The pressure required for the lattice parameter a of GaCo4AuS8 (F-43m) to reach 9.637 Å, within a tolerance of 0.010 Å, is located by a series of PBE runs in VASP. The accessible settings were limited to 0, 2, 4 and 8 GPa, and no intermediate values were considered.

At 0 GPa, a value of 9.694 Å is obtained. The value obtained so far was too high. Since pressure usually shortens the lattice parameters, the search was moved to 2 GPa, where 9.637 Å was obtained. The tolerance is therefore satisfied, and the search was completed after two runs.